## Using the pressure to reach a target elastic constant C44 for Cr (bcc)

Suppose we need the elastic constant C44 of Cr (bcc) to be 81.2 GPa, to within 0.5 GPa. At which pressure does that happen? Calculations with PET-OMAD-S in UPET can tell us. Before you choose, check which settings are available. The calculations exist only for 0, 2, 4, 6 and 8 GPa.

The first calculation, at 0 GPa, gives 71.2 GPa.

Because we started at an extreme setting and the result was too low, there is only one direction left to go. Next comes 4 GPa, which gives 76.0 GPa.

Next, we draw a straight line through the last two points. It meets the target near 8.3 GPa, so we run at 8 GPa, the closest setting, and get 81.0 GPa.

Since this lies within the tolerance, no further runs are needed.